### Which biaxial strain in the (0001) plane gives TiSiC2 (P6_3mc) the minimum optical phonon frequency I want

To find the biaxial strain in the (0001) plane at which the minimum optical phonon frequency of TiSiC2 (P6_3mc) comes to 129.2 cm⁻¹, give or take 0.7 cm⁻¹, I did a series of PET-MAD-S 1.6 runs in UPET 0.3.1. Runs are possible at -1.5, 0, +1.5 and +3 % and at no other settings.

First run: 0 %, result 122.4 cm⁻¹. The result is too low. I made a second run at −1.5 % to find the direction, and it gives 116.0 cm⁻¹. A straight line through the last two runs reaches the target at about +1.6 %. The nearest setting available is +1.5 %, which gives 126.8 cm⁻¹.

Right direction, not far enough yet. Next is +3 %, giving 129.4 cm⁻¹. That is within the tolerance, so the search ends here. If I interpolate between runs, the setting for exactly 129.2 cm⁻¹ is about +2.88 %.

For reference, I have collected all of these runs below in the order I ran them.

| strain (%) | min. optical phonon at Γ (cm⁻¹) |
|---|---|
| 0 | 122.4 |
| −1.5 | 116.0 |
| 1.5 | 126.8 |
| 3 | 129.4 |